The biaxial strain in the (010) plane at which Hf3Ni2Si3 (Cmcm) reaches a given volume per atom

The runs below search for the biaxial strain in the (010) plane that gives Hf3Ni2Si3 (Cmcm) a volume per atom of 15.24 Å³, allowing 0.01 Å³ either way. They were done with SevenNet-0 in SevenNet. Within this data set, results can only be looked up at -0.8, 0, +0.8 and +1.6 %.

A first run is made at +0.8 %. It gives 15.37 Å³. At this point the value is too high. The search continues on the side given by the fact that stretching a crystal usually gives it more volume, which leads to 0 % and a result of 15.31 Å³. Drawing a straight line through the last two results puts the target near −0.93 %. The closest setting that can be used is −0.8 %, and it gives 15.24 Å³. That lies close enough to the target of 15.24 Å³, so no further runs are needed.